# Target mean nearest-neighbour distance of SrZrTiPbO6 (F-43m) and the corresponding biaxial strain in the (001) plane

Calculations with PBE in Quantum ESPRESSO 7.5 were used to find the biaxial strain in the (001) plane at which SrZrTiPbO6 (F-43m) attains a mean nearest-neighbour distance of 2.165 Å, within 0.001 Å. Results can be obtained at 0, +1.2, +2.4 and +3.6 %, and at no other settings.

Initially, a value of 2.183 Å was obtained at +3.6 %. The result up to this point was too high. This, together with the fact that stretching a crystal usually moves its atoms apart, led to +1.2 % being calculated next, and 2.170 Å was obtained.

According to a straight line through the two latest results, the target lies at about +0.3 %. At 0 %, the nearest possible setting, 2.165 Å was obtained. This result is within the tolerance, so the search was concluded.